Matching a wanted band gap within crystals of space group R-3m that contain oxygen

Using GPAW with PBE, we calculate the band gap of 10 crystals of space group R-3m that contain oxygen one by one until one comes to 1.154 eV, within 0.100 eV. The crystal structures had been relaxed with LDA before these calculations.

The mean atomic masses of the candidates, known in advance, are:

```
candidate	mean atomic mass (u)
RbKPb2O3	84
Ca2Pt3O8	61
RbKGe2O3	45
Sr3P2O8	35
KScO2	29
Ba2Pt3O8	76
RbScO2	41
ScAgO2	46
ScTlO2	70
NaScO2	25
```

Among crystals of space group R-3m that contain oxygen, a higher mean atomic mass has mostly gone with a smaller band gap in earlier results, and the search uses this as a guide.

The calculation for Ba2Pt3O8, the first candidate, yields a band gap of 0.160 eV. Too low. The next choice is Ca2Pt3O8, whose mean atomic mass of 61 u is lower, and its result is 1.071 eV. That meets the target of 1.154 eV within the tolerance. The search ends here, after two runs.